We calculate the effective electron mass of 9 crystals of space group C2 one by one with PBEsol in the unnamed code until one reaches 0.26 mₑ within 0.02 mₑ.

The following table collects the band gap of the candidates from earlier calculations.

| candidate | band gap (eV) |
|---|---|
| Li2Al2Te3Se | 2.26 |
| KAgSb2S4 | 0.65 |
| Cs2Ag2SiGeO6 | 1.54 |
| Cd2Ge2AsP3 | 0.52 |
| Rb2Ag2SiGeO6 | 1.42 |
| Li2Nb2N3F3 | 1.51 |
| Al2Ag2Se3S | 1.27 |
| NaLi3H8N4 | 2.59 |
| ZnCd2Te3 | 0.79 |

Earlier results for crystals of space group C2 show that those with a larger band gap mostly have a larger effective electron mass, and this guides the choice. The first candidate is Al2Ag2Se3S, and its effective electron mass comes out at 0.14 mₑ. The last value lies below the target, so the next candidate needs a larger band gap. We choose Li2Nb2N3F3 (1.51 eV), which gives 1.47 mₑ. A linear estimate from the last two results suggests a band gap of roughly 1.29 eV. The closest remaining candidate is Rb2Ag2SiGeO6, with 1.42 eV, whose calculation yielded 0.42 mₑ. The search ends without a match. The results so far and the rule that guides the search place the wanted crystal at a band gap between 1.27 eV and 1.42 eV, but none of the untried candidates falls in that range. The closest result is that of Al2Ag2Se3S, at 0.14 mₑ.